A search over crystals that contain gallium for a set band gap

Which crystal has a band gap of 0.8 eV, within 0.1 eV? There are 10 crystals that contain gallium to choose from. We calculate the band gap for one at a time, with PBE in GPAW 26.7.0. Structure relaxation was done earlier, with PBEsol. We start from the mean atomic mass, which is known for all candidates:

```
candidate      structure  mean atomic mass (u)
Ga6AsN5             P31m                    47
Ga2InBi3           P-3m1                   147
Al3Ga2InN6            P1                    35
AlGa5As3P2N           Pm                    56
LiGaO2              P3m1                    27
AlGaSbAs              Pm                    73
Al3Ga2InAs4P2         P1                    58
Sc6GaBiC2         P4/mmm                    57
Al2GaInS6             R3                    43
AlGaSbP              R3m                    62
```

To choose, we look at earlier results for crystals that contain gallium. There, a smaller band gap mostly goes with a higher mean atomic mass.

First we calculate Sc6GaBiC2. This gives 0.0 eV.

This is too low. So we pick a crystal with a lower mean atomic mass: LiGaO2, with 27 u. It gives 0.9 eV.

This crystal is the one we were looking for.